### Finding the strain along [001] under uniaxial stress that gives Ta7WSi2C6 (Cm) a chosen transverse strain

For Ta7WSi2C6 (Cm), we look for the strain along [001] under uniaxial stress at which the transverse strain equals 0.250 % within 0.050 %. Each run uses PBE in GPAW 26.7.0. Our calculations admit no settings other than -1.6, -0.8, +0.8 and +1.6 %.

The search opens with a run at +0.8 %. It yields −0.260 %. The value so far is too low. Since a crystal that is stretched in one direction usually shrinks across it, the next run moves to −0.8 %, which gives 0.277 %. This lies within the tolerance, and the search ends after two runs.